This entry searches 13 crystals that contain magnesium for one whose maximum zone-centre phonon frequency without LO shift is 655.2 cm⁻¹ to within 20.0 cm⁻¹. Candidates are calculated one after another with MACE-MPA-0, using MACE. Earlier calculations give the bulk modulus of each candidate, as listed in the table below.

```
candidate          bulk modulus (GPa)
MgSnN2 (P3m1)                  116.33
Mg3ZnSi2O8 (R-3m)              164.61
Mg2Co (P6_222)                  64.59
MgZn4CdO6 (P3m1)               115.71
MgCd2Co3O6 (P3m1)              118.39
Mg4InSb (R-3m)                  39.28
Lu2MgHfO6 (R3)                 142.65
Mg5Te4Se (R3m)                  39.07
MgGeO3 (Cm)                    108.43
Mg3AlGaO6 (R3m)                147.78
CaMg4Mn (P-6m2)                 30.04
Mg2Cd2TeS3 (P3m1)               44.98
Mg2Al3GaO8 (C2/m)              189.75
```

Within crystals that contain magnesium, previous results suggest that a higher bulk modulus usually comes with a higher maximum zone-centre phonon frequency without LO shift, so the bulk modulus serves as a guide. First to be calculated is Mg2Al3GaO8, which comes out at 721.2 cm⁻¹. To bring the result down, a crystal with a lower bulk modulus is needed, and Mg3ZnSi2O8, with a bulk modulus of 164.61 GPa, gives 774.0 cm⁻¹. The rule of thumb fails for Mg3ZnSi2O8, whose result lies further from the target than before. Evidently the bulk modulus is not the only factor, and the search proceeds. Since the result lies above the target, the next candidate should have a lower bulk modulus. The crystal Lu2MgHfO6, with 142.65 GPa, gives 642.8 cm⁻¹. The result lies within the allowed deviation from the target, and this crystal ends the search.